Matching a target minimum direct gap within crystals that contain germanium

This entry records a search among 13 crystals that contain germanium for a minimum direct gap of 0.80 eV, within 0.09 eV. I run PBE+D3(BJ) in VASP for one candidate at a time.

From earlier calculations I already have the formation energy for every candidate, listed below.

```json
[
  {"candidate": "HfSiGe2O8 (Pmm2)", "formation energy (eV/atom)": -2.1513},
  {"candidate": "MgGeO2 (P4mm)", "formation energy (eV/atom)": -1.6925},
  {"candidate": "HfTiGe2O8 (Pmm2)", "formation energy (eV/atom)": -2.3390},
  {"candidate": "Ge2CO2 (I-4m2)", "formation energy (eV/atom)": -0.7080},
  {"candidate": "SiGe5P6 (Cm)", "formation energy (eV/atom)": -0.0344},
  {"candidate": "GeSn2Se6 (P-31m)", "formation energy (eV/atom)": -0.2839},
  {"candidate": "LaYGeI2 (R3m)", "formation energy (eV/atom)": -1.4480},
  {"candidate": "GeSnSe2S2 (P2/m)", "formation energy (eV/atom)": -0.3284},
  {"candidate": "ZnGeBr6 (R3)", "formation energy (eV/atom)": -0.8090},
  {"candidate": "GeSn3SeS7 (P3m1)", "formation energy (eV/atom)": -0.4449},
  {"candidate": "GeSn2Se6 (R-3)", "formation energy (eV/atom)": -0.2869},
  {"candidate": "CdGeCl6 (R3)", "formation energy (eV/atom)": -0.9876},
  {"candidate": "GeO2 (P-3m1)", "formation energy (eV/atom)": -1.5687}
]
```

The choice is guided by earlier results for crystals that contain germanium, where a higher formation energy has mostly come with a smaller minimum direct gap.

1. For ZnGeBr6, the first candidate, I get 1.45 eV.
2. The result is too high. Next is GeSn2Se6 (R-3), whose formation energy is higher at -0.2869 eV/atom, and it gives 0.48 eV.
3. The last two results define a straight line that reaches the target at a formation energy of about -0.4591 eV/atom. Of the candidates not yet calculated, GeSn3SeS7 (-0.4449 eV/atom) is closest, and its result is 0.74 eV.

So this is the one, found after three runs.